At which pressure does the lattice parameter c of LiPN2 (I-42d) reach 7.176 Å, within 0.010 Å? Calculations with PBEsol in VASP can answer this. Runs were possible at a fixed set of settings only. These were 0, 5, 10, 15 and 20 GPa.

A first calculation at 0 GPa gives 7.244 Å. The search tries 5 GPa next and gets 7.183 Å. The reason for this choice is simple. The value was too high, and pressure usually shortens the lattice parameters. The target is reached, and the search ends after two runs.